Calculations with MACE-MPA-0 in MACE 0.3.16 show at which pressure the lattice parameter a of BiFeO3 (R3c) comes to 5.6540 Å, within 0.0050 Å. The calculations can be done at 0, 2, 4 and 8 GPa only.

We start at 8 GPa. The result is 5.5554 Å. A value that is too low calls for a change of setting. Since pressure usually shortens the lattice parameters, the change went toward 2 GPa. This gave 5.6270 Å. Drawing a straight line through the last two results gives about -0.3 GPa. The run at 0 GPa, the nearest setting, yields 5.6520 Å. With 5.6520 Å at 0 GPa, the target is met. This took three runs.

The following table gives every run, in the order of calculation.

\begin{tabular}{lr}
\hline
pressure (GPa) & a (Å) \\
\hline
8 & 5.5554 \\
2 & 5.6270 \\
0 & 5.6520 \\
\hline
\end{tabular}